# Finding the biaxial strain in the (100) plane that gives YScAl2N4 (Pmm2) the volume per atom we want

Our task is to find the biaxial strain in the (100) plane at which YScAl2N4 (Pmm2) has a volume per atom of 10.805 Å³, within 0.020 Å³. We shall do this by running PBE calculations in VASP. Only the following settings are available for the runs: -2.25, -1.5, -0.75 and 0 %.

A first run at 0 % returns 10.939 Å³. So far the value is too high. Since stretching a crystal usually gives it more volume, the next setting to try is -1.5 %, which gives 10.681 Å³. A linear estimate from the last two runs points to about -0.78 %. The nearest setting we can use is -0.75 %, and it gives 10.809 Å³. This is near enough to 10.805 Å³, so we stop after three runs.